Here, PBE calculations in VASP locate the biaxial strain in the (001) plane that gives AlInSbAs (Pmm2) a mean nearest-neighbour distance of 2.6064 Å to within 0.0020 Å. Runs are possible at -1.2, 0, +1.2 and +2.4 % only.

The search begins at 0 %, which yields 2.6170 Å. The value so far is too high. Since stretching a crystal usually moves its atoms apart, the search moves to −1.2 %, which gives 2.6053 Å. The value falls within the tolerance of the target, which ends the search.